At which share of Hf replaced by Al does the density of HfRu (CsCl type) come to 12.27 g/cm³, within 0.30 g/cm³? Calculations with PBEsol in ABINIT 10.8.3 answer this. For this exercise, the available settings are limited to 0, 33.3, 66.7 and 100 %.

Starting at 0 %, the result is 14.08 g/cm³.
Since the starting setting was an extreme one and its result came out too high, the search can only move in one direction. Trying 66.7 % gives 10.33 g/cm³.
From a linear estimate based on the last two runs, the target lies near 32 %. The closest setting we can use is 33.3 %, giving 12.34 g/cm³.
That is close enough to 12.27 g/cm³ to lie within the tolerance, so the search stops after three runs.